This search covered 9 films that contain niobium and sought an ionisation energy of 6.532 eV, within 0.100 eV. Each candidate was calculated individually with r2SCAN using VASP.

The band gap of each candidate, known from earlier calculations, is listed below.

| candidate | crystal structure | film | band gap (eV) |
|---|---|---|---|
| ScNbO4(001) | P2/c | 10.1 Å | 3.47 |
| HfNbO4(100) | P-42_1m | 9.6 Å | 0.56 |
| NbVO4(110) | I4_1md | 7.0 Å | 0.45 |
| NbSi2BiO8(100) | I-4m2 | 3.4 Å | 1.48 |
| HfNbNO3(100) | P2_1 | 5.0 Å | 2.71 |
| NbCrO4(100) | I-4m2 | 7.7 Å | 1.34 |
| NbAlO4(010) | Pbcn | 11.3 Å | 3.16 |
| NaNbO3(11-20) | R3c | 8.2 Å | 3.31 |
| NbRuSb(110) | half-Heusler | 8.7 Å | 0.18 |

Earlier results for films that contain niobium showed that those with a larger band gap mostly had a higher ionisation energy. This trend guided the choice of candidates. The calculation for NbVO4(110), the first candidate, yielded 5.379 eV. This result was too low, so a crystal with a larger band gap was taken next: NbSi2BiO8(100), with 1.48 eV, gave 6.747 eV. A linear estimate based on the last two results gave a band gap of about 1.32 eV. The candidate NbCrO4(100), with 1.34 eV, was closest and resulted in 5.622 eV. The interval from 1.34 eV to 1.48 eV in band gap was indicated by the results and the search rule as the location of the wanted crystal. No untried candidate lay within it, so the search was closed. The closest computed value was that of NbSi2BiO8(100), 6.747 eV.